Searching crystals that contain phosphorus for a given minimum direct gap

The goal: among 14 crystals that contain phosphorus, find a minimum direct gap of 0.30 eV. Within 0.06 eV is fine. The minimum direct gap comes from PBE+SOC, run in GPAW, candidate by candidate. Before these runs, the structures had already been relaxed, using PBEsol.

The table lists the mean atomic mass for each candidate. We have those numbers already.

| candidate | mean atomic mass (u) |
|---|---|
| GaIn2P3 (I-4m2) | 65 |
| B3Sb2P (P3m1) | 51 |
| Ga3As2P (P6_3mc) | 65 |
| Ga3AsP2 (Imm2) | 58 |
| GaP (zinc blende) | 50 |
| Ga3SbP2 (I-4m2) | 65 |
| Al2AsP (R3m) | 40 |
| Ga4InSb2P3 (Cm) | 73 |
| BaPCl (Cc) | 68 |
| AlInP2 (R3m) | 51 |
| GaInAsP (Pmm2) | 73 |
| GaIn2P3 (Imm2) | 65 |
| GaInAsP (P-4m2) | 73 |
| CdSnP2 (I-42d) | 73 |

For crystals that contain phosphorus, a higher mean atomic mass mostly goes with a smaller minimum direct gap. That is what earlier results show. So it guides our choice. The first run is Al2AsP, and it gives 2.14 eV. The value is too high, so we move to a higher mean atomic mass. We take Ga4InSb2P3 (73 u) and get 0.34 eV. Good. This is the crystal we wanted.